Tuning the in-plane stress of MgGeN2 (R3m) by biaxial strain in the (0001) plane

Target: an in-plane stress of 4.33 GPa for MgGeN2 (R3m), with a tolerance of 0.50 GPa. The setting to vary is the biaxial strain in the (0001) plane, and the calculations use PBEsol in Quantum ESPRESSO. The settings available for the runs are -1.5, -0.75, +0.75 and +1.5 %, and no others.

We start at −1.5 % and get −5.29 GPa. Our value is too low, and more stretching needs more tensile stress. The search therefore moves to +0.75 %, where we get 2.40 GPa. The linear estimate from the last two runs puts the target near +1.31 %. We run at +1.5 %, the closest setting available, and get 4.65 GPa. The result matches the target within the tolerance, so we stop here.

The runs described above are summarized below in the order they were performed.

\begin{tabular}{lr}
\hline
strain (\%) & in-plane stress (GPa) \\
\hline
-1.5 & -5.29 \\
0.75 & 2.40 \\
1.5 & 4.65 \\
\hline
\end{tabular}